# Matching a target surface energy among films with (10-10) faces

The question is which of 8 films with (10-10) faces has a surface energy of 1.19 J/m², to within 0.03 J/m². We answer it with SevenNet-l3i5 calculations in SevenNet, one candidate at a time. We collect the mean nearest-neighbour distance of the candidates, taken from earlier calculations, in the following table.

| candidate | crystal structure | film | mean nearest-neighbour distance (Å) |
|---|---|---|---|
| Zr3Te2S(10-10) | R32 | 3.7 Å | 2.6858 |
| CoNiAs2(10-10) | P-3m1 | 9.4 Å | 2.3538 |
| Ti4Al2CN(10-10) | P-3m1 | 13.0 Å | 2.2495 |
| CoSn(10-10) | P6/mmm | 15.1 Å | 2.5774 |
| Mg5Ge(10-10) | R32 | 4.7 Å | 2.9260 |
| CdS(10-10) | wurtzite | 14.3 Å | 2.5251 |
| MgTe(10-10) | P6_3mc | 8.0 Å | 2.7372 |
| ZnO(10-10) | wurtzite | 11.4 Å | 1.9485 |

For films with (10-10) faces, earlier results link a larger mean nearest-neighbour distance to a lower surface energy in most cases, which directs the search.

For Mg5Ge(10-10), the first candidate, we obtain a surface energy of 0.54 J/m². Being below the target, this points to a crystal with a smaller mean nearest-neighbour distance, and CoSn(10-10), at 2.5774 Å, yields 1.18 J/m². The result identifies this crystal as the one sought.